Question: at what strain along [110] under uniaxial stress is the mean nearest-neighbour distance of BaNaHfBiO6 (F-43m) equal to 2.2222 Å, within 0.0010 Å? Method: CHGNet 0.3.0 calculations with the chgnet package. Only the settings -2.25, -1.5, -0.75 and 0 % are available for runs.

A first run at 0 % gives 2.2588 Å. The current value is too high. Since stretching a crystal usually moves its atoms apart, we choose -1.5 %, and the result is 2.2226 Å. This meets the target within the tolerance, and the search ends.